# Which biaxial strain in the (010) plane gives Co2Ge (Pnma) the wanted in-plane stress

Question: at which biaxial strain in the (010) plane does the in-plane stress of Co2Ge (Pnma) reach 2.9 GPa, within 0.6 GPa? Answered by calculations with PET-OMat-S in UPET 0.3.1. Only the following settings are open for runs: -2, -1, +1 and +2 %.

Starting at -1 %, the result is -2.9 GPa.

With the value too low, +2 % is taken next, since more stretching needs more tensile stress. Obtained: 5.0 GPa.

Straight-line estimate: +1.2 %. Next run at the nearest available setting, +1 %. Result 2.7 GPa.

The target was 2.9 GPa, and this result is within tolerance. Done.